Tuning the transverse strain of AlSb (zinc blende) by strain along [110] under uniaxial stress

The aim is to find the strain along [110] under uniaxial stress that brings the transverse strain of AlSb (zinc blende) to -0.30 %, to within 0.04 %. Each run is a calculation with PBE+D3(BJ) in VASP. Calculations are available only at -1.6, -0.8, +0.8 and +1.6 %.

At +1.6 %, the first calculation gives -0.42 %. The value found up to this point is too low. A crystal that is stretched in one direction usually shrinks across it, so the search moves to +0.8 %, where the result is -0.21 %. No available setting meets the target of -0.30 %. Its value lies between the results for the neighbouring settings +0.8 % and +1.6 %, but both miss the tolerance. The nearest is +0.8 %, at -0.21 %, and a linear interpolation places the target at about +1.14 %.